This search aimed to find the biaxial strain in the (001) plane that brings the maximum zone-centre phonon frequency without LO shift of HfIr3 (Cu3Au type) to 171.20 cm⁻¹, within 0.70 cm⁻¹. All runs used PBEsol in the unnamed code. Calculations could be set up at -1.2, 0, +1.2 and +2.4 % and at no other settings.

The first run, at 0 %, gave 178.91 cm⁻¹.

Because the value was too high and one run gave no direction, we made a second run at -1.2 %. It came out at 185.88 cm⁻¹.

A linear estimate from the last two runs gave about +1.3 %. At +1.2 %, the nearest available setting, the result was 175.02 cm⁻¹.

The last two runs, joined by a straight line, pointed to about +2.0 %. The next run was at +2.4 %, the nearest available setting, and gave 170.95 cm⁻¹.

That result met the target of 171.20 cm⁻¹, and no further runs were made.